The workflow varies the biaxial strain in the (10-10) plane for Al3SbAs2 (P3m1). It stops when the calculated minimum direct gap is within 0.010 eV of 0.497 eV. All runs use PBEsol+D3(BJ) in Quantum ESPRESSO. The calculations start from structures that had already been relaxed with r2SCAN. Calculations are restricted to the settings 0, +0.5, +1 and +1.5 %.

The search starts at 0 %. The result is 0.649 eV. An extreme setting was used first. Its result is too high. This leaves the settings on one side only. The workflow selects +1 % from them and obtains 0.497 eV. This value lies within the tolerance. The search is complete after two runs.